At which strain along [001] under uniaxial stress would the effective electron mass of NbAsO4 (Pna2_1) come to 2.37 mₑ, within 0.01 mₑ? This was determined by GLLB-SC calculations in GPAW 26.7.0. The geometries had been relaxed with a different method, PBEsol, prior to these calculations. The workflow allowed runs at 0, +0.8, +1.6 and +2.4 % and at no other settings.

The first run, at 0 %, gave 2.58 mₑ.

A value that was too high came from the first run, which had used the setting at the end of the range. The search therefore continued with +1.6 % on the only side left, and this run gave 2.37 mₑ. The tolerance was met at this point, and the search ended.